The target is a strain normal to the plane of −0.40 % for SiGe2Pb (P-4m2), with a tolerance of 0.09 %. The setting varied is biaxial strain in the (001) plane, and each point is calculated with r2SCAN in VASP 6.6.1. No settings other than -1, -0.5, +0.5 and +1 % can be run.

A first calculation at +1 % returns −0.86 %. The current value is too low. It is known that a crystal that is stretched in a plane usually gets thinner across it. Accordingly, −0.5 % comes next and yields 0.41 %. By a linear estimate, the target lies at about +0.46 %. The next run uses +0.5 %, the nearest available, and gives −0.43 %. This is within the tolerance, so the search ends after three runs.